Calculations with PBEsol, carried out in the unnamed code, are used to find the share of Pt replaced by Ni that brings the mean nearest-neighbour distance of TiPtGe (half-Heusler) to 2.4606 Å, within 0.0070 Å. Of all possible settings, only 0, 25, 50, 75 and 100 % are covered by calculations.

The search begins at 0 %, with a result of 2.5633 Å.

Too high a value at the very first setting, which lies at one end of the range, leaves settings on one side only. Of these, 50 % is tried next and gives 2.4636 Å. Here the result is close enough to 2.4606 Å to fall within the tolerance, which ends the search.